# Screening crystals of space group Imm2 that contain carbon for a target mean nearest-neighbour distance

The target was a mean nearest-neighbour distance of 2.36 Å, within 0.01 Å. The candidates were 13 crystals of space group Imm2 that contain carbon. I calculated one at a time, with r2SCAN in VASP 6.6.1.

Each candidate's mean atomic mass was already available:

```
candidate    mean atomic mass (u)
HfTa2W2C5                      97
Hf2Ti2NbC5                     61
Nb2V2CN3                       43
Ge2Sn5C3                       77
Si3C2                          22
Si4Ge4SnC                      53
Ti2Mo2CN3                      43
Hf3Ti2Nb2C7                    64
TiSi4C5                        22
ZrTa2W2C5                      88
TiTa2W2C5                      84
GePb5C4                       116
ZrHfTa2NbC5                    78
```

Among crystals of space group Imm2 that contain carbon, a higher mean atomic mass mostly goes with a larger mean nearest-neighbour distance. That guides the choice here.

The first candidate was Hf3Ti2Nb2C7. Its mean nearest-neighbour distance came out at 2.23 Å.

The value was too low, so the next candidate needed a higher mean atomic mass. HfTa2W2C5 has 97 u. Its result was 2.21 Å.

The result for HfTa2W2C5 moved away from the target, against the rule of thumb. So mean atomic mass isn't all that counts. I carried on with the search. Because the result lies below the target, the choice falls on a crystal with a higher mean atomic mass, namely GePb5C4 (116 u). The calculated value is 2.35 Å.

This one fits, so I stopped here.